We seek, among 9 crystals that contain copper, one whose bulk modulus is 22.3 GPa within 4.0 GPa, calculating the bulk modulus of one candidate at a time with PET-OMat-S in UPET 0.3.1. Earlier calculations give the following values of formation energy for the candidates.

\begin{tabular}{lr}
\hline
candidate & formation energy (eV/atom) \\
\hline
CuHgSeS (P3m1) & -0.100 \\
Al3Cu2Ru (P4/mmm) & -0.418 \\
Cs2CuPbBr6 (Fm-3m) & -1.234 \\
TaAlCu2 (P4mm) & -0.127 \\
CuRhAs (P-62m) & -0.163 \\
AlCuTe2 (I-42d) & -0.345 \\
HfTiCu2Ge2 (I4mm) & -0.440 \\
Al2CuAsS2 (I-4m2) & -0.668 \\
InNi2Cu (I4/mmm) & -0.077 \\
\hline
\end{tabular}

The choice is guided by earlier results for crystals that contain copper, in which those with a higher formation energy mostly also have a higher bulk modulus. Starting with AlCuTe2, the bulk modulus comes out as 50.0 GPa. Too high. Next candidate, lower in formation energy: HfTiCu2Ge2 (-0.440 eV/atom), with 132.3 GPa. Result for HfTiCu2Ge2: further from the target, against expectation from formation energy. The search continues nonetheless. Since the last result is too high, the next candidate has a lower formation energy: Cs2CuPbBr6, at -1.234 eV/atom, giving 23.9 GPa. The target is 22.3 GPa, and this crystal meets it. Total: three runs.